Which biaxial strain in the (001) plane gives Ti2W (I4/mmm) a density of states near the Fermi level of 1.68 states/eV per atom, to within 0.01 states/eV per atom? Calculations with PBEsol in GPAW 26.7.0 are used to find out. Consider only -1.5, -0.75, 0, +0.75 and +1.5 %, since runs at any other setting are not possible here.

A first calculation at 0 % gives 1.70 states/eV per atom.

The result exceeds the target. With only one run the direction is unknown, so we calculate at +1.5 % as well and obtain 1.76 states/eV per atom.

A linear estimate based on the last two runs gives about −0.50 %. At −0.75 %, the nearest available setting, the result is 1.68 states/eV per atom.

The value 1.68 states/eV per atom at −0.75 % satisfies the condition. The search ends after three runs.

The following table lists each run in turn, from first to last.

```
strain (%),DOS within 0.2 eV of the Fermi level (states/eV per atom)
0,1.70
1.5,1.76
-0.75,1.68
```